## Finding the thickness of a film with (100) faces at which WO2 (rutile) reaches a target work function

For WO2 (rutile), the thickness of a film with (100) faces is varied until the work function comes to 5.896 eV, within 0.010 eV. The calculations use PBEsol in SIESTA. Runs are possible at 5, 7.5, 10 and 12.5 Å only.

At 10 Å, the result is 5.757 eV.

The value is too low, and a single point gives no direction. A second run at 7.5 Å gives 5.892 eV.

This matches the target within tolerance. Two runs in total.